The task is to identify which of 16 films with (100) faces that contain tungsten has a surface energy of 3.24 J/m², within 0.09 J/m². The surface energy is calculated for one candidate at a time with PBEsol in VASP.

Values of the mean nearest-neighbour distance from earlier calculations are available for all candidates and are tabulated below.

```
candidate	crystal structure	film	mean nearest-neighbour distance (Å)
TiW3(100)	C2/m	4.5 Å	2.58
NbWMoSi6(100)	Fmm2	4.6 Å	2.52
TaW(100)	Cmmm	9.6 Å	2.69
WMo(100)	Cmmm	11.0 Å	2.66
FeCo2WP2(100)	Pmn2_1	5.4 Å	2.22
RuWO4(100)	Cmmm	10.1 Å	1.92
Ta2WMo2(100)	C2/m	19.4 Å	2.67
WMo3N2(100)	Imm2	4.2 Å	2.08
RhW(100)	Pmma	13.2 Å	2.64
TiW4(100)	C2/m	19.2 Å	2.65
WO2(100)	rutile	12.4 Å	1.94
Ni4WMo(100)	C2/m	11.4 Å	2.51
WMo2(100)	Fmmm	7.8 Å	2.60
TaWO4(100)	Cmmm	3.5 Å	1.95
TaWMo(100)	Fmm2	6.4 Å	2.59
W2MoSi6(100)	C2/m	11.7 Å	2.55
```

Within films with (100) faces that contain tungsten, earlier results show a higher surface energy for most of those with a larger mean nearest-neighbour distance. This serves as a guide in choosing among the candidates.

For FeCo2WP2(100), the first candidate, the calculated surface energy is 2.55 J/m². Since the result falls short of the target, the next candidate should have a larger mean nearest-neighbour distance. This is Ni4WMo(100) (2.51 Å), which gives 2.94 J/m². The result lies below the target, so WMo2(100) is taken next because of its larger mean nearest-neighbour distance of 2.60 Å. It gives 3.86 J/m². A straight line through the last two results puts the target at a mean nearest-neighbour distance of about 2.54 Å. Of the remaining candidates, W2MoSi6(100) comes nearest (2.55 Å), and it gives 2.76 J/m². Using a linear estimate from the last two results, the target corresponds to a mean nearest-neighbour distance of about 2.57 Å. TiW3(100) is closest with 2.58 Å, and its calculation yields 3.25 J/m². The crystal sought has thus been found after five runs.